The task is to find the share of Mg replaced by Cd at which MgZnO2 (P3m1) has a density of 4.81 g/cm³, allowing a deviation of 0.09 g/cm³. To do so, we perform calculations with SevenNet-l3i5 in SevenNet 0.13.0. The calculations can be carried out only at the following settings: 0, 33.3, 66.7 and 100 %.

To begin with, we try 0 %, and the result is 4.10 g/cm³. With the first run at an end of the range and its result too low, the remaining candidates lie on one side. 66.7 % is run next and gives 5.42 g/cm³. Assuming a straight line through the two most recent points, we expect the target at about 36 %. The run at 33.3 %, the nearest available setting, gives 4.82 g/cm³. With this result the target is met within the tolerance. In total the search required three runs.